## Searching germanium-doped crystals for a target maximum gap near the Fermi level

The task is to find which of 11 germanium-doped crystals has a maximum gap near the Fermi level of 1.7 eV, within 0.1 eV. The maximum gap near the Fermi level is computed with PBEsol in the unnamed code, one candidate at a time.

From earlier calculations, the distance to the site's neighbours of each candidate is already known:

| candidate | crystal structure | defect | mean distance to neighbours (Å) |
|---|---|---|---|
| NaAlO2 | R-3m | Ge-doped, cell of 64 atoms | 2.06 |
| Ta2O5 | Cmmm | Ge-doped, cell of 28 atoms | 1.91 |
| InBiO3 | R3c | Ge-doped, cell of 40 atoms | 2.24 |
| YGaO3 | P6_3cm | Ge-doped, cell of 30 atoms | 1.94 |
| Bi2Sb4Te7Se2 | P1 | Ge-doped, cell of 30 atoms | 2.94 |
| Ba3Nb2O8 | R-3m | Ge-doped, cell of 26 atoms | 1.77 |
| NbBiO4 | Pnna | Ge-doped, cell of 48 atoms | 1.93 |
| Al4GaInAs2P4 | C2 | Ge-doped, cell of 36 atoms | 2.48 |
| Mg2InAgTe4 | I-42m | Ge-doped, cell of 32 atoms | 2.75 |
| MgTe | wurtzite | Ge-doped, cell of 36 atoms | 2.72 |
| BaNi2As2O8 | R-3 | Ge-doped, cell of 52 atoms | 1.78 |

Earlier results for germanium-doped crystals show that those with a larger distance to the site's neighbours mostly have a smaller maximum gap near the Fermi level. We use this to guide the choice of the next candidate. The first candidate is Ge-doped NaAlO2, and its maximum gap near the Fermi level comes out at 3.8 eV. To bring the value down toward the target, we try a larger distance to the site's neighbours. Ge-doped MgTe, at 2.72 Å, gives 1.3 eV. A straight line through the last two results suggests a distance to the site's neighbours near 2.61 Å. Ge-doped Al4GaInAs2P4, at 2.48 Å, is the nearest remaining candidate and yields 1.0 eV. Ge-doped Al4GaInAs2P4 went the wrong way, contrary to the rule of thumb. Clearly the distance to the site's neighbours does not decide everything here, and we carry on. Since the value is too low, the next choice is Ge-doped InBiO3, whose distance to the site's neighbours of 2.24 Å is smaller. It yields 1.7 eV. This crystal falls within the tolerance of the target, so the search ends with it.